The aim was to find, among 14 crystals that contain zinc, one whose transverse speed of sound is 1.53 km/s to within 0.07 km/s. I used SevenNet-0 in SevenNet and calculated one candidate at a time.

The table below gives the known mean atomic mass of every candidate.

<table>
<tr><th>candidate</th><th>structure</th><th>mean atomic mass (u)</th></tr>
<tr><td>MgZnSi2O6</td><td>I222</td><td>24</td></tr>
<tr><td>ZnCd3Te2Se2</td><td>P3m1</td><td>102</td></tr>
<tr><td>ZnTe</td><td>P6_422</td><td>96</td></tr>
<tr><td>ZnAg2GeS4</td><td>I-42m</td><td>60</td></tr>
<tr><td>MgZnTe2</td><td>P4/mmm</td><td>86</td></tr>
<tr><td>Zn2Cd2SeS3</td><td>P3m1</td><td>66</td></tr>
<tr><td>CaZnO2</td><td>I4_1/amd</td><td>34</td></tr>
<tr><td>Zn2CdSnO4</td><td>Pm</td><td>53</td></tr>
<tr><td>MgZnIn4N4F4</td><td>F-43m</td><td>49</td></tr>
<tr><td>Mg6ZnSe7</td><td>R-3m</td><td>55</td></tr>
<tr><td>CaZn2O3</td><td>I4/mmm</td><td>36</td></tr>
<tr><td>MgZn2CdS4</td><td>Cm</td><td>49</td></tr>
<tr><td>Mg2ZnCdO4</td><td>R-3m</td><td>36</td></tr>
<tr><td>Zn2Be2SeS3</td><td>P3m1</td><td>40</td></tr>
</table>

For crystals that contain zinc, earlier results indicate that a higher mean atomic mass mostly goes with a smaller value of transverse speed of sound, and I chose the candidates with this in mind.

A first run for Mg2ZnCdO4 gives 3.23 km/s. Too high, so I looked for a higher mean atomic mass and took ZnTe (96 u). The result is 1.53 km/s. I therefore take this crystal as the answer to the search, after two runs in total.